Of 14 crystals that contain sodium, one is sought whose bulk modulus is 20 GPa, within 3 GPa. Runs use PET-MAD-S 1.6 in UPET, one candidate after another.

The mean nearest-neighbour distance of every candidate is already known from earlier calculations. The values are these.

```json
[
  {"candidate": "Na3AgF4", "structure": "Pm-3m", "mean nearest-neighbour distance (Å)": 2.368},
  {"candidate": "NaMgF3", "structure": "Pnma", "mean nearest-neighbour distance (Å)": 2.037},
  {"candidate": "NaInW2O8", "structure": "I-4", "mean nearest-neighbour distance (Å)": 1.884},
  {"candidate": "Na3Sb", "structure": "I4/mmm", "mean nearest-neighbour distance (Å)": 3.220},
  {"candidate": "CsNaCl2", "structure": "Cmcm", "mean nearest-neighbour distance (Å)": 2.913},
  {"candidate": "NaScAg2AsP", "structure": "P321", "mean nearest-neighbour distance (Å)": 2.684},
  {"candidate": "NaLiMo2O6", "structure": "R32", "mean nearest-neighbour distance (Å)": 1.991},
  {"candidate": "CsRbNaScF6", "structure": "P4/nmm", "mean nearest-neighbour distance (Å)": 2.250},
  {"candidate": "NaAuSe", "structure": "P6_3/mmc", "mean nearest-neighbour distance (Å)": 2.794},
  {"candidate": "NaAgF2", "structure": "P3m1", "mean nearest-neighbour distance (Å)": 2.341},
  {"candidate": "NaLiVBiO6", "structure": "R3", "mean nearest-neighbour distance (Å)": 1.936},
  {"candidate": "NaLaAl2Ge2", "structure": "Pmm2", "mean nearest-neighbour distance (Å)": 2.727},
  {"candidate": "NaAg3F4", "structure": "Pm-3m", "mean nearest-neighbour distance (Å)": 2.443},
  {"candidate": "NaSrSb", "structure": "P-62m", "mean nearest-neighbour distance (Å)": 3.251}
]
```

In earlier results for crystals that contain sodium, the bulk modulus was mostly lower where the mean nearest-neighbour distance was larger. This rule, limited to crystals that contain sodium, informs the selection.

1. The first candidate is NaMgF3, with a bulk modulus of 79 GPa.
2. Since the value is too high, CsNaCl2 is chosen for its larger mean nearest-neighbour distance of 2.913 Å. Its result is 20 GPa.

The crystal matches the target of 20 GPa, so no further crystals need checking.